A step-by-step screen of films with (001) faces for a wanted surface energy

This search asks which of 11 films with (001) faces reaches a surface energy of 3.65 J/m², with a tolerance of 0.10 J/m². The calculations use r2SCAN in VASP and treat the candidates one by one.

Earlier calculations have already provided the mean nearest-neighbour distance for every candidate, as shown in the table below.

```json
[
  {"candidate": "Ni3Sn4(001)", "crystal structure": "C2/m", "film": "5.0 Å", "mean nearest-neighbour distance (Å)": 2.5358},
  {"candidate": "PtSn4(001)", "crystal structure": "Ccce", "film": "6.4 Å", "mean nearest-neighbour distance (Å)": 2.6489},
  {"candidate": "TaAlO4(001)", "crystal structure": "P2/c", "film": "9.8 Å", "mean nearest-neighbour distance (Å)": 1.8613},
  {"candidate": "BaBr2(001)", "crystal structure": "Pnma", "film": "9.9 Å", "mean nearest-neighbour distance (Å)": 3.2162},
  {"candidate": "CaBr2(001)", "crystal structure": "rutile", "film": "6.6 Å", "mean nearest-neighbour distance (Å)": 2.8037},
  {"candidate": "PbS(001)", "crystal structure": "rock salt", "film": "15.0 Å", "mean nearest-neighbour distance (Å)": 2.8370},
  {"candidate": "Ag4WO4(001)", "crystal structure": "I4/mmm", "film": "4.8 Å", "mean nearest-neighbour distance (Å)": 2.1059},
  {"candidate": "KNaTe(001)", "crystal structure": "Pnma", "film": "4.6 Å", "mean nearest-neighbour distance (Å)": 3.1283},
  {"candidate": "NiRuMo(001)", "crystal structure": "C2/m", "film": "18.0 Å", "mean nearest-neighbour distance (Å)": 2.5344},
  {"candidate": "ThB12(001)", "crystal structure": "Fm-3m", "film": "11.3 Å", "mean nearest-neighbour distance (Å)": 1.7857},
  {"candidate": "ZrTiSi4(001)", "crystal structure": "P2/c", "film": "4.3 Å", "mean nearest-neighbour distance (Å)": 2.4598}
]
```

For films with (001) faces, earlier results suggest that a larger mean nearest-neighbour distance usually goes together with a lower surface energy. This gives us a useful hint about which candidate to try next.

To get started, we calculate PtSn4(001) and obtain 0.62 J/m².

To bring the value up toward the target, we pick a crystal with a smaller mean nearest-neighbour distance, namely TaAlO4(001) with 1.8613 Å. It yields 1.72 J/m².

Since the result is too low, the next candidate should have a smaller mean nearest-neighbour distance. ThB12(001), at 1.7857 Å, gives 3.62 J/m².

This crystal therefore meets the target of 3.65 J/m² within the tolerance, and the search stops after three runs.